The search concerns 12 crystals of space group Cm, and the goal is an effective hole mass of 0.55 mₑ, within 0.05 mₑ. With PBE in CP2K, the candidates are calculated one at a time. Each candidate has a band gap known from earlier calculations. These values appear in the following table.

| candidate | band gap (eV) |
|---|---|
| AlIn2AsP2 | 0.76 |
| ScInO3 | 2.39 |
| HfGeSn2N4 | 1.33 |
| Al3Ga2Sb2As2P | 0.31 |
| Al2GaB3As6 | 0.33 |
| MgCd2Te2Se | 0.82 |
| Al5InAs2P4 | 1.76 |
| TiSiN2O | 2.04 |
| Zn3CdO4 | 0.32 |
| Y2HfTiO7 | 4.27 |
| ZnSnO2 | 1.05 |
| Al3GaB2N6 | 4.03 |

Previous results for crystals of space group Cm indicate that a larger band gap mostly comes with a larger effective hole mass. Candidates are chosen with this in mind.

1. For ZnSnO2, the first candidate, the calculation gives 0.34 mₑ.
2. The result lies below the target. The next candidate therefore has a larger band gap, namely HfGeSn2N4 at 1.33 eV, and gives 0.58 mₑ.

This crystal is the one sought, and the search ends after two runs.